This section asks which share of O replaced by N gives CaZn3O4 (Amm2) a gap between filled and empty levels of 0.390 eV, within 0.060 eV. Each run is an r2SCAN calculation in VASP. Runs can be carried out at 0, 6.25, 12.5 and 25 % but not in between or beyond these settings.

We start at 6.25 %, which gives 1.420 eV. This is too high, and a single run does not show which way to go, so a second run follows at 0 %. It gives 1.649 eV.

That moved away from the target, so we turn around and try 12.5 %, which yields 1.277 eV. That moved toward the target without reaching it, so the next run goes further, to 25 %, and gives 0.408 eV. With the result inside the tolerance around the target of 0.390 eV, the search is complete.